# Tuning the mean nearest-neighbour distance of Ba2TiSnO6 (Fm-3m) through the pressure

At which pressure does the mean nearest-neighbour distance of Ba2TiSnO6 (Fm-3m) come to 2.1427 Å, within 0.0020 Å? This is determined here by calculations with r2SCAN, carried out in GPAW. Runs can be performed at 0, 3, 6 and 9 GPa, and at no settings in between.

The search begins at 6 GPa, with a result of 2.1528 Å. At this point the result is too high. It is known that pressure usually brings the atoms closer together. This points the search toward 9 GPa, where the value is 2.1423 Å.

Since this falls within the tolerance, the search is finished. By interpolation between the results, a value of exactly 2.1427 Å corresponds to about 8.89 GPa.